This search finds the biaxial strain in its plane that brings the band gap of BN (single layer) to 4.46 eV, with a tolerance of 0.01 eV. All runs were done with LDA in SIESTA 5.4.2. Keep in mind that the calculations are available at -1.5, -0.75, 0, +0.75 and +1.5 % and at no other settings.

We start at 0 %. This gives 4.51 eV. The value is above the target. With only one point we cannot tell the direction, so we try -1.5 %, which gives 4.63 eV. From a linear estimate through the last two points, the target should be reached at roughly +0.62 %. Running at the nearest setting, +0.75 %, gives 4.46 eV. That result is close enough to the target, and the search ends.

For reference, every run is collected in the following table in the order it was carried out.

```
strain (%)  band gap (eV)
0                    4.51
-1.5                 4.63
0.75                 4.46
```